The target is a strain normal to the plane of 1.76 % for Zn5Te3Se2 (R3m), within 0.20 %. The setting to vary is biaxial strain in the (10-10) plane. Each run uses Stillinger-Weber in LAMMPS. The settings at which a calculation may be performed are restricted to -2, -1, +1 and +2 %.

At +1 %, the first run yields −0.84 %. So far the result was too low. It is known that a crystal that is stretched in a plane usually gets thinner across it. That pointed to −2 % as the next setting. The run gave 1.78 %.

The target is met within the tolerance. That ends the search after two runs. An interpolation between the runs gives a setting of about −1.98 % for exactly 1.76 %.